# Screening crystals of space group Cm by bulk modulus: a guide for beginners

Suppose we need a crystal with a bulk modulus of 116.49 GPa, within 5.00 GPa, and we have 12 crystals of space group Cm to choose from. The bulk modulus is calculated with PET-OMat-S in UPET, one candidate at a time. For each candidate we also know the volume per atom from previous calculations. These values are collected in the following table.

```
candidate      volume per atom (Å³)
Al3Ga2InAsP5                   22.2
CoCu                           11.4
Ba4Y2ScGaSe10                  30.6
BeCdSeS                        21.3
AlGa5Sb6                       30.1
Si2GeSnC2                      15.4
Al3Ga3As2N4                    14.6
Al2In4Sb3P3                    29.0
Mg3HgSe2S2                     25.8
Co2Ni3Cu2                      11.1
Zn3Cd3Te5Se                    31.8
Al4As2PN                       18.9
```

We can let earlier results guide the search. Among crystals of space group Cm, those with a larger volume per atom have mostly shown a lower bulk modulus.

The first candidate is Ba4Y2ScGaSe10, and the calculation gives a bulk modulus of 30.41 GPa. That falls short of the target, so we move to a smaller volume per atom and calculate Al4As2PN (18.9 Å³). The result is 85.21 GPa. From a linear estimate based on the last two results, the target lies at a volume per atom of about 12.2 Å³. Among those left, CoCu is nearest (11.4 Å³) and gives 166.17 GPa. Estimate by straight line: volume per atom ≈ 16.0 Å³. Next Si2GeSnC2 (15.4 Å³): 118.13 GPa. Since this result falls within the tolerance, we have found the crystal that matches 116.49 GPa, after four runs.